Using VASP 6.6.1 with PBE, we calculate the density of 10 crystals of space group P3m1 one at a time until one comes within 0.100 g/cm³ of 2.781 g/cm³. We already know the mean atomic mass of each candidate, collected in the table below.

```
candidate  mean atomic mass (u)
CaGaSnSb                  87.57
AlB5P6                    22.24
WSi4                      59.24
Sr2Hf2W                  143.21
Al3InN4                   31.47
Cd3TeSe2                 103.80
Si2C                      22.73
RbP3Te2                   72.27
LiAl2B2                   16.50
AlRuN                     47.35
```

Earlier work on crystals of space group P3m1 suggests a helpful rule for them: where the mean atomic mass is higher, the density is mostly higher as well. This guides the choice. The search opens with Sr2Hf2W, and its density is 8.613 g/cm³. Too high, so a lower mean atomic mass is called for. The next choice is LiAl2B2, at 16.50 u, and it yields 2.276 g/cm³. The last two results, joined by a straight line, suggest a mean atomic mass of about 26.60 u. The closest remaining match is Si2C, with 22.73 u, giving 2.935 g/cm³. Since the result is above the target, the next candidate should have a lower mean atomic mass. We pick AlB5P6 (22.24 u), which gives 2.839 g/cm³. That makes it the crystal the search was after, and it ends after four runs.